# A target electron affinity among films with (100) faces that contain oxygen

Among 13 films with (100) faces that contain oxygen, I looked for one with an electron affinity of 4.2 eV, give or take 0.1 eV. Each candidate was calculated separately with PBEsol in GPAW.

From earlier calculations we already know the band gap of every candidate:

| candidate | crystal structure | film | band gap (eV) |
|---|---|---|---|
| YMnO3(100) | Pnma | 5.6 Å | 1.03 |
| TaAlO4(100) | C2/m | 17.4 Å | 3.70 |
| Mg2CdO3(100) | C2/m | 13.2 Å | 1.70 |
| BaSrHf2O6(100) | I-42m | 11.6 Å | 3.73 |
| Ba2CaB2O6(100) | C2/m | 4.2 Å | 2.26 |
| SrZrO3(100) | Pnma | 8.7 Å | 3.57 |
| HfO2(100) | – | 7 Å, O at the surface | 3.60 |
| LaBiSe2O(100) | P4/nmm | 8.2 Å | 0.74 |
| CdO(100) | P4_2/mnm | 12.2 Å | 0.21 |
| ZnSb2O6(100) | P4_2/mnm | 4.7 Å | 1.67 |
| SnSiO4(100) | I-4 | 7.9 Å | 3.04 |
| GeO2(100) | P4_12_12 | 9.9 Å | 3.07 |
| ZrHfO4(100) | I-4m2 | 6.0 Å | 3.59 |

Among films with (100) faces that contain oxygen, the earlier data show band gap and electron affinity mostly moving in opposite directions: a larger band gap usually means a smaller electron affinity. The choice of candidates follows that.

1. The first calculation is for Ba2CaB2O6(100). It gives 1.4 eV.
2. That's below the target. Next is CdO(100), whose band gap is smaller at 0.21 eV, and it gives 5.5 eV.
3. A straight line through the last two results puts the target at a band gap of about 0.86 eV. Of the candidates left, LaBiSe2O(100) is closest (0.74 eV), and it gives 4.2 eV.

This crystal fits 4.2 eV, which means the search is over after three runs.